The task is to find, among 10 crystals of three elements, a crystal with a transverse speed of sound of 3.6 km/s, within 0.1 km/s. We calculate the transverse speed of sound for one candidate after another, with PBE in CP2K.

The table below summarizes the volume per atom of each candidate, taken from earlier calculations.

\begin{tabular}{lrr}
\hline
candidate & structure & volume per atom (Å³) \\
\hline
NiPtAs4 & P2\_1/c & 17.6 \\
ZnCd2S3 & P3m1 & 24.2 \\
Hf2AlGa & Cmmm & 18.7 \\
Al3AsP2 & P3m1 & 21.8 \\
HfNbN2 & P4/mmm & 11.3 \\
Pb7Se3S4 & R-3m & 28.3 \\
LaPt2Sn & P4/mmm & 22.2 \\
ZrSnO3 & cubic perovskite & 14.7 \\
Nb3V3As2 & R32 & 15.3 \\
Al2PN & P3m1 & 15.3 \\
\hline
\end{tabular}

The choice is guided by what earlier results show for crystals of three elements. Within this group, a larger volume per atom mostly comes with a lower transverse speed of sound.

The calculation for Hf2AlGa comes first and gives 2.4 km/s. This is too low, so we turn to a crystal with a smaller volume per atom: HfNbN2, whose volume per atom is 11.3 Å³. It gives 3.6 km/s. This crystal is the one we were looking for, so the search ends here.